Calculations with MACE-MPA-0 in MACE 0.3.16 were used to find the pressure at which Sb (Pm-3m) attains a mean nearest-neighbour distance of 3.0831 Å, within 0.0020 Å. Only the values 0, 0.5, 1 and 1.5 GPa can be sampled in the calculations.

At 0 GPa, the first calculation yielded 3.1061 Å.

The result up to this point was too high. This, together with the fact that pressure usually brings the atoms closer together, led to 0.5 GPa being calculated next, and 3.0950 Å was obtained.

A straight line through the last two runs reaches the target at about 1.04 GPa. The nearest available setting, 1 GPa, gave 3.0844 Å.

With this, the target was reached to within the tolerance after three runs in total.

A complete list of the runs, arranged in order of execution, is given in the following table.

```
pressure (GPa)  mean nearest-neighbour distance (Å)
0                                            3.1061
0.5                                          3.0950
1                                            3.0844
```